Which of 12 crystals of space group Pmm2 that contain phosphorus reaches a density of 4.60 g/cm³, within 0.20 g/cm³? To answer this, the density is calculated with PBEsol in VASP 6.6.1, one candidate after another. The search can draw on the mean atomic mass, known for every candidate and set out in the table below.

```
candidate   mean atomic mass (u)
GaIn3P4                    67.26
GaInSbP                    84.32
ZnHgPI                    105.96
TaNb3As2P2                 83.93
RbTiCuPN                   48.37
Al4As2PN                   37.84
CoPdAsP                    67.81
TaVMo2P4                   68.46
MgTiPBr                    45.76
TaWMo2P4                   85.07
Al3GaAs3P                  50.80
Zn3SbP                     69.77
```

The choice of candidates is guided by earlier results for crystals of space group Pmm2 that contain phosphorus, in which the density is mostly higher where the mean atomic mass is higher.

The first candidate is TaVMo2P4, and its density is calculated to be 8.01 g/cm³.

Since this is too high, a crystal with a lower mean atomic mass is taken next: Al4As2PN, with a mean atomic mass of 37.84 u, which gives 3.43 g/cm³.

A straight line through the last two results puts the target at a mean atomic mass of about 45.66 u. Among the remaining candidates, MgTiPBr comes nearest, with 45.76 u, and it gives 3.03 g/cm³.

This result for MgTiPBr departs from the expected trend and moves away from the target, a sign that other factors besides the mean atomic mass play a part. The search is therefore continued. Because the value is below the target, GaIn3P4 is tried next, since its mean atomic mass of 67.26 u is higher. It returns 4.66 g/cm³.

This crystal thus meets the target of 4.60 g/cm³, which concludes the search.